We searched 13 crystals of four elements for a crystal whose band gap equals 1.3 eV to within 0.2 eV, calculating one candidate at a time with HSE06@PBE in GPAW 26.7.0. Structural relaxation had been carried out beforehand with PBE, and those structures were used without change.

Known values of the mean atomic mass for all candidates were as follows.

```
candidate    structure  mean atomic mass (u)
KLaZr2O6          Imm2                    46
Al4Ga4As3P5         Cm                    48
Na2Bi2Te3Se       Imm2                   116
Al2GaAs2P           Cm                    51
Cs4NbBiBr12       R-3m                   100
Zn3Pb5SeS7        P3m1                    96
Ge3TeSeS          P3m1                    76
CsSrI2Cl        P4/mmm                   102
CaZrAl2O6       P4/mmm                    28
AlGa2BN4            Cm                    29
Li2BiPF12          P-1                    30
TaAg2AsO6          R-3                    57
AlGaTeO6       P-42_1m                    36
```

Among crystals of four elements, earlier results showed that the band gap was mostly smaller where the mean atomic mass was higher, and candidates were chosen accordingly.

The search began with Al4Ga4As3P5, which gave 2.0 eV. As the last result was too high, the search moved to a higher mean atomic mass and took TaAg2AsO6 (57 u), giving 3.1 eV. With TaAg2AsO6, the value departed from the target, contrary to the guide. Since the mean atomic mass was evidently not the only influence, more candidates were tried. The next candidate, Zn3Pb5SeS7, was chosen for its higher mean atomic mass of 96 u, because the previous value was too high. It gave 1.3 eV. This matched the target of 1.3 eV within the tolerance, so this crystal was the one being looked for.